Objective: find the biaxial strain in the (0001) plane at which the phonon-limited hole mobility at 300 K normal to the strained plane of SrAlGeH (P3m1) reaches 160.76 cm²/(V s) within 0.20 cm²/(V s). Each run is a PBEsol calculation in Quantum ESPRESSO 7.5. The mobility also draws on other calculations: HSE06 bands from VASP, and GGA electron–phonon couplings from Quantum ESPRESSO. Runs are available only at the following settings: -1, 0, +1 and +2 %.

At +2 %, the calculated value is 162.02 cm²/(V s). The initial run, at the outermost available setting, gave a value that is too high. One side of the range is left. +1 % is tried next and yields 160.81 cm²/(V s). This meets the target within the tolerance, which concludes the search.